We want the biaxial strain in its plane at which CaZnCl4 (single layer) has an electron affinity of 3.616 eV, give or take 0.008 eV. I used r2SCAN in GPAW to find it. I took structures that had already been relaxed with PBE. The runs are limited to 0, +0.75, +1.5 and +3 %.

I started at +1.5 %. That gives 3.701 eV. That lies above the target. A second run at 0 % was needed to find the direction. It gives 3.619 eV. This one is within the tolerance. The search is finished.